## Which of the crystals that contain zinc has the effective hole mass we want?

The task is to find, among 16 crystals that contain zinc, a crystal whose effective hole mass is 0.61 mₑ within 0.06 mₑ. I run PBEsol in SIESTA for one candidate after another.

For each candidate, the band gap is known from earlier work, and I collect the values in the following table.

\begin{tabular}{lrr}
\hline
candidate & structure & band gap (eV) \\
\hline
Cs2ZnCdO3 & Pc & 0.88 \\
MgZn3Cd2O6 & P31m & 0.70 \\
ZnCd3Te2Se2 & Pm & 0.45 \\
Zn2Cd2HgSe3S2 & Cm & 0.56 \\
ZnHgSiSe4 & I-4 & 1.15 \\
ZnCd3Se4 & P3m1 & 0.76 \\
ZnSi2O5 & Cmcm & 3.69 \\
Zn8Te3Se3S2 & Pm & 0.79 \\
Mg3Zn3N4 & P2/m & 0.97 \\
Zr2ZnPbS6 & Pmm2 & 1.24 \\
Li4Zn4Sb3P & P-43m & 0.56 \\
Mg3ZnCd2O6 & P1 & 1.28 \\
MgZn5O6 & Cm & 1.23 \\
Sc4ZnCdO8 & F-43m & 3.06 \\
MgZn3Cd2O6 & P1 & 0.53 \\
Zn6TeSe4S & P3m1 & 0.36 \\
\hline
\end{tabular}

Among crystals that contain zinc, earlier results show that a larger band gap mostly comes with a larger effective hole mass. So I use the band gap to decide which candidate to try. I start with ZnCd3Se4. The calculation gives 0.21 mₑ. This is too low, so I take a crystal with a larger band gap next: Zr2ZnPbS6, whose band gap is 1.24 eV. It gives 0.75 mₑ. A straight line through the last two results puts the target at a band gap of about 1.12 eV. Of the candidates left, ZnHgSiSe4 comes nearest (1.15 eV), and it gives 0.58 mₑ. This is the crystal I was after, which ends the search.